This experiment searches 12 crystals that contain silicon for a density of 5.979 g/cm³, allowing 0.200 g/cm³ either way. Each candidate is calculated separately with PBE, using VASP. As a guide, the mean atomic mass of each candidate, already known, is listed in the following table.

| candidate | mean atomic mass (u) |
|---|---|
| VW2Si6 (C2/m) | 65.24 |
| TaWSi2 (R-3m) | 105.24 |
| Ti2SiGe (Pmmm) | 49.11 |
| HfTi3Si8 (Imm2) | 45.56 |
| TiNi2WSi4 (P2/m) | 57.68 |
| Li2MgSiO4 (P-3m1) | 16.28 |
| Zr2SiGe (Pmmm) | 70.79 |
| SrTi2Si2 (P4mm) | 47.90 |
| CoNiSi4 (P4/mmm) | 38.33 |
| TiSiO4 (C222_1) | 23.32 |
| Ti2TaVSi4 (Pmmm) | 55.00 |
| Cu2HgSiTe4 (I-4) | 108.27 |

Among crystals that contain silicon, a higher mean atomic mass has mostly gone together with a higher density in earlier results. The search uses this as a guide.

TiNi2WSi4 is calculated first, and its density is 7.132 g/cm³.

The value is too high, so the search turns to a lower mean atomic mass: HfTi3Si8, at 45.56 u, gives 5.085 g/cm³.

Assuming a linear relation through the last two results, the target corresponds to a mean atomic mass of about 50.85 u. The remaining candidate closest to this is Ti2SiGe, with a mean atomic mass of 49.11 u, and it yields 5.277 g/cm³.

Because the last result falls short of the target, Ti2TaVSi4 is taken next for its higher mean atomic mass of 55.00 u. Its result is 6.259 g/cm³.

The search ends here without a match. From the results so far and the rule that guided the search, the wanted crystal should have a mean atomic mass between 49.11 u and 55.00 u, but none of the untried candidates falls in that range. The closest result was that of Ti2TaVSi4, with 6.259 g/cm³.